# PbS (CsCl type): the pressure that gives a wanted density

Question: which pressure gives PbS (CsCl type) a density of 8.858 g/cm³, to within 0.040 g/cm³? Runs with VASP at the PBEsol level settle it. Runs are available only at 0, 1.5, 3 and 6 GPa.

Starting at 0 GPa, we obtain 8.662 g/cm³. Because pressure raises the density, a result that is too low points to 3 GPa. That run gives 9.029 g/cm³. A straight line through the last two runs reaches the target near 1.6 GPa. The nearest available setting, 1.5 GPa, gives 8.851 g/cm³. That is within tolerance, so no further run is needed. The search took three runs.